# Locating a wanted density among crystals of space group I4/mmm that contain indium

The density of 10 crystals of space group I4/mmm that contain indium is calculated one by one with PBE in GPAW 26.7.0 until one comes within 0.10 g/cm³ of 3.02 g/cm³.

The following table lists the candidates and their mean atomic masses, which are already known.

| candidate | mean atomic mass (u) |
|---|---|
| Al3In | 48.9 |
| Y2InPb5 | 166.1 |
| Ga2InN3 | 49.4 |
| In2Cu | 97.7 |
| Li3In | 33.9 |
| In2TeS2 | 84.3 |
| In | 114.8 |
| Cs2InCuBr6 | 92.4 |
| Al2InN3 | 35.1 |
| Al2In | 56.3 |

Since earlier results for crystals of space group I4/mmm that contain indium show a higher mean atomic mass mostly going with a higher density, the mean atomic mass is used to guide the choice.

1. The first result is that of In2TeS2: 5.79 g/cm³.
2. The result is too high. Turning to a lower mean atomic mass, the next candidate is Li3In (33.9 u), which gives 3.04 g/cm³.

With this, the search has found the crystal it was looking for after two runs.